Searching films that contain indium for a given surface energy

The surface energy is to be 0.392 J/m², within 0.040 J/m², for one of 14 films that contain indium. Candidates are calculated singly with PET-OMat-S, using UPET. We begin with the mean nearest-neighbour distance of each candidate, known from earlier calculations.

| candidate | crystal structure | film | mean nearest-neighbour distance (Å) |
|---|---|---|---|
| SrAl2In2(100) | Imm2 | 7.1 Å | 2.91 |
| InSb(010) | Pmmn | 12.0 Å | 3.03 |
| ScInO3(001) | C2/m | 19.9 Å | 2.09 |
| In5As2P3(11-20) | R3m | 8.4 Å | 2.58 |
| Al3InCu2(110) | Fmm2 | 4.4 Å | 2.53 |
| ZnIn2(101) | I4/mcm | 10.9 Å | 2.87 |
| GaIn3P4(11-20) | R3m | 8.2 Å | 2.48 |
| GaIn2AsN2(010) | Imm2 | 3.7 Å | 2.09 |
| InN(11-20) | wurtzite | 7.1 Å | 2.12 |
| AlInSbAs(11-20) | R3m | 8.6 Å | 2.59 |
| Sc3InN4(010) | P2_1/m | 4.9 Å | 2.11 |
| ScInN2(010) | Pmc2_1 | 12.2 Å | 2.10 |
| Ga3In2As3P2(010) | Imm2 | 4.1 Å | 2.43 |
| GaInSb2(11-20) | R3m | 6.7 Å | 2.73 |

Earlier results for films that contain indium show that those with a larger mean nearest-neighbour distance mostly have a lower surface energy. This guides the choice.

The calculation for Al3InCu2(110), taken first, gives 0.855 J/m². Since the value exceeds the target, we choose a larger mean nearest-neighbour distance: GaInSb2(11-20) (2.73 Å), which gives 0.382 J/m². We have found the crystal matching 0.392 J/m², after two runs.